Which strain along [111] under uniaxial stress brings the band gap of GaIn3P4 (P-43m) to 2.289 eV within 0.005 eV? PBE0@PBE runs in GPAW decide it. Before these runs, each structure was relaxed with PBEsol. Settings other than -3, -2, -1 and 0 % cannot be run.

Run 1, at 0 %, gives 2.309 eV. Too high at the first run, which used the outermost setting. The next run therefore uses −1 % and gives 2.287 eV. This is within tolerance, and the search ends after two runs.